# Finding the pressure at which W6Mo (C2/m) reaches a target density

Question: what pressure gives W6Mo (C2/m) a density of 18.791 g/cm³, within 0.040 g/cm³? The runs below use PET-MAD-S 1.6 as implemented in UPET 0.3.1. I can run calculations only at the following settings: 0, 3, 6 and 12 GPa.

I start at 6 GPa and obtain 18.339 g/cm³.

The value so far is too low. Since pressure raises the density, I moved to 12 GPa, which gives 18.765 g/cm³.

This meets the target within the tolerance, which ends the search after two runs.